Problem: at which biaxial strain in the (100) plane does the density of Ta2NbVO10 (Pm) reach 5.95 g/cm³, to within 0.01 g/cm³? We answer this with r2SCAN calculations in VASP. Keep in mind that calculations are available only at -1, 0, +1 and +2 %, so the answer has to be one of these settings.

We start at 0 % and obtain 5.87 g/cm³. So far the result is too low. Recall that stretching a crystal usually lowers its density. Following that, we try -1 % next and obtain 5.95 g/cm³. That is close enough to the target of 5.95 g/cm³, and the search ends after two runs.